Locating the pressure that yields a desired density for NaScO2 (R-3m)

Using Quantum ESPRESSO 7.5 with PBEsol, we search for the pressure that brings the density of NaScO2 (R-3m) to 3.628 g/cm³ within 0.010 g/cm³. No setting other than 0, 2, 4 and 8 GPa can be sampled.

The first run, at 0 GPa, gives 3.597 g/cm³. The value obtained so far is too low. It is known that pressure raises the density, so the search moves to 4 GPa and obtains 3.722 g/cm³. Between 0 GPa and 4 GPa the result crosses the target, so the run at 2 GPa follows, giving 3.661 g/cm³. The search ends without a matching setting. Adjacent settings 0 GPa and 2 GPa bracket the target of 3.628 g/cm³, yet both miss the tolerance. The nearer result belongs to 0 GPa (3.597 g/cm³), and interpolation gives an estimate of about 1.0 GPa.

The complete sequence of runs is given in the table below.

| pressure (GPa) | density (g/cm³) |
|---|---|
| 0 | 3.597 |
| 4 | 3.722 |
| 2 | 3.661 |